**Selecting among crystals that contain copper by their mean nearest-neighbour distance**

Our target is a mean nearest-neighbour distance of 1.2255 Å, within 0.0300 Å, among 11 crystals that contain copper. Candidates are calculated one at a time with PBE+D3(BJ) in VASP. For guidance we list the known mean atomic mass of each candidate:

```
candidate   structure  mean atomic mass (u)
Cu2SnP2Cl2       Fmm2                    54
ScCuBr2Cl2         Cm                    57
LuCuH2F2          R3m                    46
CuBiS2           Pnma                    84
MgCuBr3Cl          Cm                    61
InCuI3Br           Cm                   106
GaCuSb2S5        P3m1                    60
BeCuCl4         P-4m2                    36
CuBiH4O4         P2/m                    34
ScCuPCl           R3m                    44
CuAu3Sn4         P2/m                   141
```

Among crystals that contain copper, a higher mean atomic mass has mostly gone together with a larger mean nearest-neighbour distance in earlier results. This trend guides which candidate we try next.

First in line is InCuI3Br. Its mean nearest-neighbour distance is 2.7239 Å. This is too high, so we turn to a crystal with a lower mean atomic mass: CuBiH4O4, whose mean atomic mass is 34 u. It gives 1.2282 Å. This is within the tolerance of the target value, so this crystal is the one we were looking for, found after two runs.